**Finding the biaxial strain in the (001) plane that gives AlN (rock salt) the minimum direct gap we want**

We now use GPAW and PBEsol+D3(BJ) to find out at what biaxial strain in the (001) plane the minimum direct gap of AlN (rock salt) comes to 6.042 eV, allowing a tolerance of 0.020 eV. Only the following settings are available for the runs: -3, -2, -1 and 0 %.

The first run, at 0 %, gives 5.835 eV. As the first run was made at an end of the range and fell short, there is just one direction left to explore. Trying -2 % gives 6.048 eV. That falls within the tolerance, and the search is complete. For the record, interpolation between the runs puts exactly 6.042 eV at about -1.94 %.